At which thickness of a film with (010) faces does the band gap of AlGaPN (Cm) come to 1.207 eV, within 0.090 eV? This is determined here by calculations with PBEsol, carried out in VASP 6.6.1. Only the settings 3.5, 5.2, 7 and 8.7 Å were available for the runs.

A first calculation at 3.5 Å returns 2.649 eV. The opening run sat at one end of the available settings, and the value it produced was too high. The remaining candidates all lie on one side, so 5.2 Å comes next. Its result is 1.240 eV. The result lies within the tolerance, and the search is complete after two runs.